The aim is to find the biaxial strain in the (10-10) plane at which the minimum direct gap of Al2GaSb3 (P3m1) reaches 0.932 eV, within 0.010 eV. This is determined by calculations with HSE03 in the unnamed code. The crystal structures had been relaxed beforehand with PBEsol. Runs can be performed at 0, +0.8, +1.6 and +2.4 %, and at no other setting.

A first calculation at 0 % gives 1.100 eV. The first run used the extreme setting at one end of the available range, and its value was already too high. Only settings on one side of it could therefore bring the value down, and the next run used +1.6 %, which gave 0.934 eV. The result agrees with the target of 0.932 eV within the tolerance, so no further runs were made.